We sought, among 11 crystals of space group R-3m that contain germanium, a crystal with a Debye temperature of 476.7 K to within 8.0 K. Candidates were calculated one after another with r2SCAN using the unnamed plane-wave code.

The mean nearest-neighbour distance of each candidate, known from earlier calculations, is listed in the following table.

```
candidate	mean nearest-neighbour distance (Å)
Mn4GeTe5	2.9368
Pt4GeTe5	2.7776
FeCoRuGe	2.5006
TiTaGe2	2.5900
ZrTaGe2	2.6497
SiGe4	2.4213
Cu4GeTe5	2.7506
SiGe	2.3944
GeSn4Te5	3.1329
Ge2SeS3	2.4446
GePb4Te5	3.1941
```

Earlier results for crystals of space group R-3m that contain germanium show that those with a larger mean nearest-neighbour distance mostly have a lower Debye temperature. This trend was used to guide the choice among the candidates. The calculation for ZrTaGe2, taken first, gives 337.5 K. With the value below the target, the search moved to SiGe, a crystal with a smaller mean nearest-neighbour distance (2.3944 Å), which gives 474.2 K. Thus SiGe, with a result of 474.2 K, fulfils the target of 476.7 K.